Finding the share of P replaced by As that gives Mg2PBr (P-6m2) a target density

Calculations with PBEsol in VASP are used to find out at which share of P replaced by As the density of Mg2PBr (P-6m2) equals 2.72 g/cm³, to within 0.03 g/cm³. The set of settings for which runs can be carried out is fixed to 0, 33.3, 66.7 and 100 %.

Starting at 100 %, the calculation returns 3.29 g/cm³. The first run used the setting at one end of the available range, and its result was too high. Only settings on one side of it remain, so the next run uses 66.7 %, which gives 3.11 g/cm³. Since the result moved toward the target but fell short, the next setting is 33.3 %, further in the same direction. It gives 2.93 g/cm³. The last step went the right way but not far enough, so the next run is at 0 %, further on. It gives 2.73 g/cm³. The search is complete after four runs, because this value is within the tolerance.